So for NiSi (Pnma), we're looking for the pressure where the lattice parameter c comes out at 5.54 Å, within 0.01 Å. The runs are PBE, done in Quantum ESPRESSO 7.5. We can't pick any setting we like. We can run at 0, 2.5, 5 and 10 GPa, and only there.

First run: 2.5 GPa. Result: 5.58 Å. The last value was too high. We know pressure usually shortens the lattice parameters. That tells us the side to search. 10 GPa is next, and it gives 5.47 Å. A linear estimate from the last two runs says about 5.2 GPa. Closest available is 5 GPa. It gives 5.54 Å. That is close enough to 5.54 Å. The search is done after three runs.